### Finding a target bulk modulus among crystals of the NiAs type

We are looking among 10 crystals of the NiAs type for one with a bulk modulus of 177.96 GPa, give or take 8.00 GPa. Candidates are calculated one by one with r2SCAN in the unnamed code.

Earlier calculations give the following mean nearest-neighbour distance for each candidate.

```
candidate  mean nearest-neighbour distance (Å)
NbC                                       2.24
ScSe                                      2.75
ZrN                                       2.29
ScS                                       2.63
CrP                                       2.31
SrO                                       2.57
PdTe                                      2.81
ScTe                                      2.95
InN                                       2.35
InAs                                      2.86
```

Earlier results for crystals of the NiAs type show that a larger mean nearest-neighbour distance mostly goes with a lower bulk modulus. We use that to guide the choice.

We start with ScTe. Its bulk modulus is 67.22 GPa. Too low. Next is ScS, whose mean nearest-neighbour distance is smaller at 2.63 Å, and it gives 104.30 GPa. Since the value is too low, we try CrP, which has a smaller mean nearest-neighbour distance of 2.31 Å. Result: 204.42 GPa. From the last two runs, a linear estimate suggests a mean nearest-neighbour distance near 2.39 Å. InN is closest among the rest at 2.35 Å, and it comes out at 172.85 GPa. This is the crystal we were looking for, so the search stops after four runs.